Using MACE and MACE-MPA-0, we search for the biaxial strain in the (0001) plane at which LaAl2BiO6 (R32) reaches a volume per atom of 11.370 Å³ within 0.020 Å³. Calculations are available only at the following settings: -1, 0, +1 and +2 %.

To start, we try 0 %, which gives 11.214 Å³. Recall that stretching a crystal usually gives it more volume. The value so far being too low, the next run takes +1 %, and the result is 11.380 Å³. This is within the tolerance, so the search ends. An interpolated estimate for exactly 11.370 Å³ is about +0.94 %.